Identification of a crystal with a prescribed estimated Vickers hardness among crystals of space group P-43m

Which of 14 crystals of space group P-43m has an estimated Vickers hardness of 29.6 GPa, to within 0.9 GPa, is determined by calculating one candidate after another with PBE in the unnamed code. The formation energy of each candidate, known from earlier calculations, is listed in the following table.

```
candidate  formation energy (eV/atom)
Ga3InN4                         -0.25
SiGe4Sn3                         0.06
Si7Sn                            0.08
SnC7                             1.32
SiSn3C4                          0.56
Ge7Sn                            0.03
Ge3C5                            0.68
In4AsP3                         -0.24
Si4GeSn3                         0.14
GaIn3N4                          0.02
In4PN3                           0.16
GeSn4C3                          0.79
Ge5Sn3                           0.04
Ge7C                             0.30
```

Candidates were chosen with reference to earlier results for crystals of space group P-43m, which show that a higher formation energy mostly goes with a higher estimated Vickers hardness.

1. A first calculation is performed for Ge3C5 and yields an estimated Vickers hardness of 26.6 GPa.
2. As the value falls short of the target, a candidate with a higher formation energy is chosen, namely GeSn4C3 (0.79 eV/atom), which yields 8.2 GPa.
3. For GeSn4C3, the deviation from the target increased rather than decreased, indicating that the formation energy does not fully account for the result. The search proceeds nonetheless. Since the value is too low, the search moves to a higher formation energy. For SnC7, with 1.32 eV/atom, 29.2 GPa is obtained.

This is within the tolerance of the target, 29.6 GPa, and this crystal is therefore identified as the one sought. The search ended after three runs.